For ScAlGa2N4 (Pm), where does the volume per atom hit 11.553 Å³, to within 0.020 Å³, as we vary the pressure? We find out with r2SCAN in VASP. We're limited here, because the only settings available for a run are 0, 2, 4 and 6 GPa.

The first run is at 0 GPa, and it comes out at 11.906 Å³. What we have so far is too high. Physics helps here: pressure lowers the volume per atom. Following that, the next setting is 2 GPa, and it gives 11.778 Å³. From the last two runs, a straight line suggests about 5.5 GPa. So 6 GPa is next, being the nearest we have, and it comes out at 11.542 Å³. That is close enough, and with three runs made the search is finished.

If you want the whole sequence at a glance, every run so far is in the table below, in the order it was made.

| pressure (GPa) | volume per atom (Å³) |
|---|---|
| 0 | 11.906 |
| 2 | 11.778 |
| 6 | 11.542 |